Calculations with PBE in Quantum ESPRESSO are used to find the strain along [11-20] under uniaxial stress that brings the minimum direct gap of Ba2SrTi3O9 (P-3m1) to 1.858 eV within 0.009 eV. Calculations are available only at the following settings: -3, -2, -1 and 0 %.

The starting point is -1 %. The result there is 1.921 eV. This is above the target. As a single run does not show in which direction to move, a second run is made at -3 %. It gives 1.795 eV. A linear estimate from the last two runs places the target near -2.0 %. The run is therefore made at -2 %, the closest available setting, and gives 1.861 eV. The result is close enough to the target, and the search stops after three runs.